## Picking from crystals of space group C2/m a crystal with the right formation energy

The question was which of 13 crystals of space group C2/m has a formation energy of -0.5370 eV/atom, to within 0.0900 eV/atom. I calculated the formation energy for one candidate at a time with PBEsol in the unnamed code. The candidates' volumes per atom, from calculations done earlier, are set out in this table:

```
candidate      volume per atom (Å³)
TiAl5                          16.0
TaAlO4                         11.8
CoRuSi4                        13.4
Mg3MnO4                         9.7
Zr2Cu                          18.8
Ta6C5                          11.8
WMo                            15.5
Na2Cu2WO6                      12.3
Mg6TeSe5                       21.2
TiAl                           15.9
LuScNi4O8                      10.7
Ta2Cl                          17.3
Ba2SrCaCu4Bi4                  27.3
```

I chose candidates with one trend in mind: in earlier results for crystals of space group C2/m, those with a larger volume per atom tend to have a higher formation energy.

1. The search began with Ta6C5, giving -0.7191 eV/atom.
2. The value falls short, which calls for a larger volume per atom. Na2Cu2WO6, with 12.3 Å³, gave -1.4693 eV/atom.
3. So Na2Cu2WO6 broke the rule of thumb by moving away from the target, and the volume per atom isn't all that matters. The search carries on from here. With the result too low, I turned to Ta2Cl, which has a larger volume per atom (17.3 Å³), and obtained -0.1117 eV/atom.
4. A linear estimate from the last two points suggests a volume per atom of roughly 15.7 Å³. The closest remaining candidate is WMo at 15.5 Å³, which gave -0.0033 eV/atom.
5. With WMo the search went backwards, despite the rule of thumb, so the volume per atom evidently isn't everything. Since the result is above the target, I picked CoRuSi4, whose volume per atom is smaller, at 13.4 Å³. It came out at -0.5117 eV/atom.

So this is the crystal in question, and the search ended after five runs.